# YVCoAu (Amm2): the pressure required for a given Fermi velocity

What pressure brings the Fermi velocity of YVCoAu (Amm2) to 2.331 ×10⁵ m/s, within 0.008 ×10⁵ m/s? This was settled by calculations with PBEsol, using SIESTA. Runs can only be carried out at the following settings: 0, 2.5, 5 and 10 GPa.

A value of 2.359 ×10⁵ m/s was obtained from the first run, at 0 GPa. Since the first run already used an extreme setting and its value came out too high, the search could only continue in one direction. The next run was made at 5 GPa, which gave 2.289 ×10⁵ m/s. A straight line through the last two runs reaches the target at about 2.0 GPa. The nearest available setting, 2.5 GPa, was run next and gave 2.328 ×10⁵ m/s. The tolerance is met by this value, so the search was concluded.

A complete list of the runs is given below, in chronological order.

```
pressure (GPa)  mean Fermi velocity (×10⁵ m/s)
0                                        2.359
5                                        2.289
2.5                                      2.328
```